The question for ZnCd2Te3 (Cm) is at which strain along [001] under uniaxial stress its volume per atom reaches 33.860 Å³, within 0.010 Å³. We answer it with PBE calculations in VASP 6.6.1. The calculations can only be run at the following settings: -1, -0.5, 0, +0.5 and +1 %.

The first run, at 0 %, gives 33.929 Å³. Our current result is too high. We know from physics that stretching a crystal usually gives it more volume. This points to -1 % as the next setting, and the calculation gives 33.802 Å³.

From a straight line through the two latest points, the target should lie near -0.54 %. The closest setting available, -0.5 %, yields 33.866 Å³. Since this lies within the tolerance, no further runs are needed. In total the search took three runs.

Each run mentioned above appears in the table that follows, in the sequence in which it was carried out.

| strain (%) | volume per atom (Å³) |
|---|---|
| 0 | 33.929 |
| -1 | 33.802 |
| -0.5 | 33.866 |